At what pressure does Ti2SN2 (Cmc2_1) have a density of 3.212 g/cm³, to within 0.040 g/cm³? I find out with calculations in VASP, using PBEsol. Only the settings 0, 2, 4 and 8 GPa are open to calculation.

I start at 0 GPa and obtain 2.931 g/cm³. With the value too low at this point, I use the fact that pressure raises the density. Accordingly I run 2 GPa next, which gives 3.091 g/cm³. From the last two runs, a straight line points to about 3.5 GPa. At 4 GPa, the nearest available setting, the result is 3.234 g/cm³. The result falls inside the tolerance, and I stop the search at this point.